**A screen of bismuth-doped crystals for a chosen substitution energy**

To find a crystal with a substitution energy of 3.21 eV (tolerance 0.30 eV) among 13 bismuth-doped crystals, we calculated candidates individually with r2SCAN+rVV10 in the unnamed code.

As a starting point, the following table gives the change in volume per atom of each candidate from earlier calculations.

```
candidate	crystal structure	defect	change in volume (%)
MoO3	P2_1/m	Bi-doped, cell of 32 atoms	1.501
ThGeSe	I4/mmm	Bi-doped, cell of 30 atoms	1.355
Ta2O5	C2/c	Bi-doped, cell of 28 atoms	1.446
PbO	P6_3mc	Bi-doped, cell of 32 atoms	-0.743
SnPbTe2	R-3m	Bi-doped, cell of 28 atoms	-0.481
GeSe	Pnma	Bi-doped, cell of 32 atoms	0.808
Sb2TeSe2	R3m	Bi-doped, cell of 35 atoms	0.566
Ge2SnSb2Te6	R3m	Bi-doped, cell of 33 atoms	1.606
SnPb3O6	R-3	Bi-doped, cell of 40 atoms	2.471
Ge4Sb2Te7	R-3m	Bi-doped, cell of 52 atoms	-0.322
SrSnB2O6	R-3	Bi-doped, cell of 40 atoms	2.579
MoTe2	P6_3/mmc	Bi-doped, cell of 24 atoms	5.175
CdSiP2	I-42d	Bi-doped, cell of 40 atoms	1.249
```

Among bismuth-doped crystals, a larger change in volume per atom has mostly gone with a higher substitution energy in earlier results. The search was guided by this relation.

For Bi-doped SnPbTe2, the first candidate, the calculated substitution energy is 1.32 eV. With the value below the target, we turned to Bi-doped Sb2TeSe2, whose change in volume per atom is larger at 0.566 %, giving −0.44 eV. Against the expected trend, Bi-doped Sb2TeSe2 moved the result further from the target. Since the change in volume per atom does not account for everything, we continued. With the value below the target, we turned to Bi-doped SrSnB2O6, whose change in volume per atom is larger at 2.579 %, giving 3.27 eV. No other candidates were needed, because this crystal meets the target of 3.21 eV within the tolerance.